Which of 14 crystals of space group R3m has a band gap of 4.63 eV, within 0.20 eV? The band gap is calculated with HSE06 in VASP, one candidate at a time. Structural relaxation was done first, with PBE, and the calculations here were run on the resulting structures. For every candidate the mean atomic mass is known in advance. It is given in the table below.

\begin{tabular}{lr}
\hline
candidate & mean atomic mass (u) \\
\hline
ScBiO3 & 60.4 \\
MgZn3HgTe5 & 105.9 \\
AlIn4As2P3 & 72.9 \\
Al5AsP4 & 33.4 \\
In2BiSb & 140.1 \\
In2CS & 68.4 \\
K4BeAsP & 38.8 \\
AlGaO3 & 28.9 \\
ZnCdSeS & 72.2 \\
Bi3Sb5 & 154.5 \\
Ca2TiSnO6 & 34.3 \\
MgPbS2 & 73.9 \\
AlGaPN & 35.4 \\
YAlN2 & 36.0 \\
\hline
\end{tabular}

The choice is guided by a trend seen earlier for crystals of space group R3m. Those with a higher mean atomic mass mostly show a smaller band gap. The first candidate is MgZn3HgTe5, with a band gap of 1.17 eV. Below the target. Next is Al5AsP4, with a mean atomic mass of 33.4 u, which is lower. The calculation gives 2.02 eV. Too low, so a lower mean atomic mass is wanted next. AlGaO3, with 28.9 u, gives 4.52 eV. That matches the target 4.63 eV within the tolerance, and the search ends after three runs.